Target: an effective electron mass of 0.233 mₑ ± 0.020 mₑ, sought among 15 crystals that contain aluminium. Each candidate is a separate PBEsol calculation in FLEUR. Values of minimum direct gap from earlier calculations are listed for every candidate below.

| candidate | structure | minimum direct gap (eV) |
|---|---|---|
| AlGaCu2O4 | C2/m | 1.6 |
| ScAlIn2N4 | R-3m | 1.8 |
| Sc2AlGaO6 | P-6m2 | 3.4 |
| GaAlN2 | R3m | 2.7 |
| LaAlO3 | R-3c | 4.0 |
| ScAlP2 | P3m1 | 1.7 |
| Sc3AlN4 | P-43m | 2.4 |
| Al3AsP2 | P3m1 | 2.3 |
| AlIn2AsP2 | P3m1 | 0.6 |
| YAl2InN4 | P2/m | 1.5 |
| Li3Al2GaO6 | C2/m | 5.4 |
| Sc2AlInN4 | P-4m2 | 1.8 |
| ScAlBi2O6 | P4/mmm | 1.0 |
| SrAlGeH | P3m1 | 1.3 |
| Al3SbAsP | P3m1 | 0.6 |

Earlier work on crystals that contain aluminium suggests that their minimum direct gaps and effective electron masses mostly rise together, a larger minimum direct gap going with a larger effective electron mass. That guided the selection here.

A first calculation for ScAlBi2O6 returns 0.164 mₑ. With the result too low, the next choice is SrAlGeH, which has a larger minimum direct gap (1.3 eV). The calculation gives 0.223 mₑ. This crystal is therefore the one sought, and the search ends here.